To identify which of 11 crystals of space group P6_3/mmc reaches a Debye temperature of 196 K within 10 K, the Debye temperature is calculated candidate by candidate with SevenNet-0 as implemented in SevenNet 0.13.0. Values of the volume per atom are available from earlier calculations for all candidates and are collected in the table below.

```
candidate,volume per atom (Å³)
AlAuSe2,24.028
MoB2,9.248
MnHI,25.706
InCuO2,14.209
ZnAl3,16.334
GaBiO3,13.845
Zr2CO,12.822
Zr2TeC,18.485
BaTiTe3,32.084
LiTaSe2,18.481
Al,16.456
```

Among crystals of space group P6_3/mmc, a larger volume per atom has been found in earlier results to go mostly with a lower Debye temperature, and the selection was guided accordingly. The search is begun with BaTiTe3, giving 80 K. The value is too low, and MnHI, having a smaller volume per atom of 25.706 Å³, is therefore examined. It gives 198 K. With 198 K, MnHI meets the target, after two runs in total.